Using PBE in VASP 6.6.1, the formation energy is calculated candidate by candidate until one of the 14 crystals of space group Pm comes within 0.080 eV/atom of -1.880 eV/atom. Listed below is the volume per atom of the candidates, as found in earlier calculations.

| candidate | volume per atom (Å³) |
|---|---|
| Nd2Mn3Cu9P7 | 14.52 |
| NbSiC2 | 12.38 |
| ScIn2BN4 | 13.05 |
| CoIr | 12.93 |
| AlIn5Sb3N3 | 24.82 |
| SrFe2Bi2 | 24.95 |
| In4B2AsP5 | 21.09 |
| TaNbSb2O10 | 14.15 |
| Ni3IrSi3Ge | 13.24 |
| Ti3NbSi4 | 15.05 |
| Ta3Nb3CN5 | 11.65 |
| Zn3AlGaO6 | 11.23 |
| Cu3Au2PdSn2 | 16.71 |
| LaYAl2O6 | 12.65 |

Within crystals of space group Pm, earlier results point to a higher formation energy for those with a larger volume per atom, in most cases. This serves as a guide in the search. First in line is Ni3IrSi3Ge, with a formation energy of -0.494 eV/atom. Since the value is above the target, a candidate with a smaller volume per atom is chosen: Zn3AlGaO6, at 11.23 Å³. Its result is -1.833 eV/atom. Here the search is complete. This is the crystal that matches -1.880 eV/atom.